We look for a crystal with a density of 5.554 g/cm³, give or take 0.100 g/cm³, among 9 crystals of space group C2/m. The calculations use PBE in VASP and are done for one candidate at a time. The table below lists the candidates with their mean atomic mass, which is already known.

```
candidate    mean atomic mass (u)
InCuSe2                     84.08
BaPd2As2                   100.00
Mg4HfSiO8                   30.84
Sr6ZnRu2O12                 46.92
GdInO3                      64.01
Ba2BiSbS6                   79.78
Ta4NbCrC4                   91.67
NbV2FeO8                    31.55
FeNiPd2O4                   48.92
```

We can be guided by a trend seen before in crystals of space group C2/m: those with a higher mean atomic mass mostly have a higher density.

1. We start with InCuSe2. The calculation gives 6.660 g/cm³.
2. The result is above the target. The next candidate should have a lower mean atomic mass, so we take GdInO3 (64.01 u) and obtain 7.108 g/cm³.
3. This goes against our rule of thumb: GdInO3 lies further from the target. Clearly the mean atomic mass does not decide everything, and the search goes on. Since the value is too high, we look for a lower mean atomic mass. Sr6ZnRu2O12, at 46.92 u, gives 5.521 g/cm³.

We have found the crystal we were looking for, which ends the search.